Searching among crystals of space group P6/mmm that contain bromine for a chosen density

Among 12 crystals of space group P6/mmm that contain bromine, is there one whose density comes to 6.81 g/cm³, within 0.20 g/cm³? The density of each candidate is worked out in turn, using PBE in the unnamed plane-wave code.

The table below gives the mean atomic mass, already known, for each of the candidates.

\begin{tabular}{lr}
\hline
candidate & mean atomic mass (u) \\
\hline
Be4Br3F2 & 34.9 \\
AuBr6 & 96.6 \\
Sr2Br & 85.0 \\
BeSi2Br & 36.3 \\
Hf2SiBr & 116.2 \\
Si2Br & 45.4 \\
KTe6Br & 110.6 \\
W2Br2F & 109.3 \\
Pt2Br3 & 126.0 \\
B2Br & 33.8 \\
RbBr & 82.7 \\
SbBr & 100.8 \\
\hline
\end{tabular}

Earlier results for crystals of space group P6/mmm that contain bromine show that those with a higher mean atomic mass mostly have a higher density as well, which helps to guide the choice. For KTe6Br, the first crystal calculated, the density is 5.92 g/cm³. Since the value is below the target, a crystal with a higher mean atomic mass comes next. Pt2Br3, whose mean atomic mass is 126.0 u, yields 6.88 g/cm³. This is the crystal being sought, so the search ends here.